The target is a Fermi velocity of 6.139 ×10⁵ m/s, with a tolerance of 0.300 ×10⁵ m/s. We compute candidates from 10 crystals of space group C2/m one after the other, using PBEsol in GPAW. For each candidate, the volume per atom is known from earlier calculations. The table lists these values.

```
candidate,volume per atom (Å³)
IrRu,13.66
CoNi3,10.44
Se,21.80
InPb,27.62
GaPb,24.00
In3Au,23.34
AlPb,23.84
Cu2PtRh,13.11
TiAl,15.88
MnCoNi2,10.76
```

Earlier results indicate that, among crystals of space group C2/m, the Fermi velocity is mostly higher when the volume per atom is larger. We let this guide the search.

We begin with TiAl and find 3.334 ×10⁵ m/s. Since the result is too low, we go to a larger volume per atom: Se, at 21.80 Å³, gives 6.047 ×10⁵ m/s. This crystal is the one the search looks for, and the search ends after two runs.